This section searches for the share of Ba replaced by Ca that brings the lattice parameter c of Ba3SrNb2O9 (P-3m1) to 8.1495 Å, to within 0.0020 Å, using PBEsol calculations in CP2K. Only the settings 0, 33.3, 66.7 and 100 % are available for runs.

At 33.3 %, the first run yields 7.7445 Å.

With the result too low and only one point so far, a second run at 66.7 % is needed. It yields 8.1489 Å.

This is close enough to the target to fall within the tolerance, and the search finishes with two runs.